Matching a target effective hole mass within a set of crystals of three elements

Which of 14 crystals of three elements has an effective hole mass of 7.059 mₑ, within 0.060 mₑ? We calculate the effective hole mass one candidate at a time with r2SCAN in VASP. For each candidate, the band gap is known from earlier calculations and appears below.

<table>
<tr><th>candidate</th><th>band gap (eV)</th></tr>
<tr><td>In4BP5 (Cm)</td><td>0.5</td></tr>
<tr><td>Zn2CdSe3 (P3m1)</td><td>1.3</td></tr>
<tr><td>In3AsP2 (Imm2)</td><td>0.7</td></tr>
<tr><td>ZrGe3O8 (Immm)</td><td>2.3</td></tr>
<tr><td>Sr4As2O (I4/mmm)</td><td>1.5</td></tr>
<tr><td>CsTlCl3 (Fm-3m)</td><td>1.2</td></tr>
<tr><td>Ag3AsSe3 (R3c)</td><td>1.0</td></tr>
<tr><td>Gd2TeO2 (I4/mmm)</td><td>1.4</td></tr>
<tr><td>GeCS4 (I-4)</td><td>2.2</td></tr>
<tr><td>Si5GeSn2 (Pm)</td><td>0.6</td></tr>
<tr><td>Sc5InN6 (P2/m)</td><td>0.9</td></tr>
<tr><td>CaClF (P4/nmm)</td><td>6.3</td></tr>
<tr><td>Ag2PtCl6 (Fm-3m)</td><td>1.7</td></tr>
<tr><td>In2CdS4 (Ama2)</td><td>1.5</td></tr>
</table>

We let earlier results for crystals of three elements guide the choice. In those, the ones with a larger band gap mostly have a larger effective hole mass.

1. Our first calculation is for Gd2TeO2, and it gives an effective hole mass of 0.436 mₑ.
2. Since the result is below the target, we pick a crystal with a larger band gap, namely CaClF (6.3 eV). It gives 7.045 mₑ.

With this result within the tolerance, we have found our crystal after two runs in total.